At which pressure does the mean nearest-neighbour distance of Al6Cu2Rh (C2/m) come to 2.459 Å, within 0.004 Å? Calculations with PBEsol in SIESTA 5.4.2 are used to answer this. Only the following settings can be computed: 0, 5, 10 and 15 GPa.

The first run, at 0 GPa, gives 2.493 Å. The last result is too high. Given that pressure usually brings the atoms closer together, the search moves to 10 GPa. This setting yields 2.430 Å. A straight line through the last two runs reaches the target at about 5.4 GPa. The nearest available setting is 5 GPa, which gives 2.459 Å. This meets the target within the tolerance. The search ends after three runs.